The question addressed by these r2SCAN calculations in VASP 6.6.1 is at which strain along [1-100] under uniaxial stress the volume per atom of Ga3In3AsP5 (P3m1) equals 23.49 Å³, within a tolerance of 0.02 Å³. Runs can be performed at -2, -1, 0, +1 and +2 %, and at no settings in between.

A first calculation at -1 % returns 23.26 Å³. At this point the result is too low. It is known that stretching a crystal usually gives it more volume. This points the search toward 0 %, where the value is 23.38 Å³. A straight line through the last two runs reaches the target at about +0.9 %. The nearest available setting is +1 %, which gives 23.50 Å³. The result lies within the tolerance, and the search is complete after three runs.